Goal: find the strain along [1-100] under uniaxial stress at which ZrTiVN3 (P3m1) has a uniaxial stress of 3.981 GPa within 0.400 GPa, using PET-OMAD-S calculations in UPET 0.3.1. At settings other than -1.6, -0.8, +0.8 and +1.6 %, no runs can be done.

Starting at −0.8 % yields −2.186 GPa. Next is +0.8 %, chosen because more stretching needs more tensile stress and the value so far is too low. It gives 2.129 GPa. By a linear estimate, the target lies at about +1.49 %. Running at the nearest setting, +1.6 %, yields 4.123 GPa. Target reached: +1.6 % gives 4.123 GPa, close enough to 3.981 GPa, after three runs in all.